# Adjusting the share of Y replaced by Sc to reach a wanted lattice parameter b in Y4ZrHfO10 (Amm2)

The task is to find the share of Y replaced by Sc that brings the lattice parameter b of Y4ZrHfO10 (Amm2) to 4.000 Å, within 0.008 Å. Each run is a calculation with PBE in VASP. The calculations are limited to the settings 0, 25, 50, 75 and 100 %.

We begin at 50 %. The result is 4.043 Å. This is too high. One run alone does not tell us which way to go, so we try 25 %. It gives 4.080 Å. We draw a straight line through the last two results. It meets the target near 79 %. We run at 75 %, the closest setting, and get 4.000 Å. The result agrees with the target 4.000 Å within the tolerance. We stop after three runs.